# Biaxial strain in the (100) plane and the volume per atom of W4TeSe6S (Cm)

We seek the biaxial strain in the (100) plane for which the calculated volume per atom of W4TeSe6S (Cm) equals 20.44 Å³ within 0.04 Å³. All runs use rev-vdW-DF2 in VASP 6.6.1. For this question, the available settings are -2.25, -1.5, -0.75 and 0 % only.

Starting at -2.25 %, the calculation gives 20.19 Å³. The current value is too low, and stretching a crystal usually gives it more volume. Accordingly, -1.5 % is chosen next. It gives 20.43 Å³. This agrees with the target of 20.44 Å³ to within the tolerance, which ends the search after two runs.